The aim is to find the biaxial strain in the (0001) plane at which TiFe2 (P6_3/mmc) has a net spin moment per atom of 0.352 μB, to within 0.009 μB. Calculations were performed with PBEsol using GPAW. Calculations are available only at the following settings: -4.5, -3, -1.5 and 0 %.

Starting at -1.5 %, the value obtained is 0.331 μB. The value is lower than required. A second run, at -4.5 %, is needed to see which way it changes, and it gives 0.287 μB. On a straight line through the last two results, the target lies at approximately -0.1 %. At 0 %, the closest available setting, the value is 0.374 μB. No setting meets the tolerance. The target of 0.352 μB lies between the results for the neighbouring settings -1.5 % and 0 %, but neither is close enough. The closer of the two is -1.5 %, with 0.331 μB. A straight line between the two results reaches the target at about -0.8 %.